## Search over biaxial strain in the (001) plane for a target mean nearest-neighbour distance of MgZnAl4O8 (F-43m)

The aim was to find the biaxial strain in the (001) plane at which the mean nearest-neighbour distance of MgZnAl4O8 (F-43m) reached 1.912 Å, within 0.001 Å. Each run was a PBEsol calculation in GPAW. No runs were possible at settings other than 0, +1.2, +2.4 and +3.6 %.

The first run, at 0 %, gave 1.928 Å.

The value from the first run, made at the edge of the available settings, was too high. This left settings on one side only. +1.2 % came next and gave 1.922 Å.

From the last two runs, a linear estimate placed the target near +3.2 %. The closest setting that could be used was +3.6 %, where the value was 1.912 Å.

Since this lay within the tolerance, the search was complete.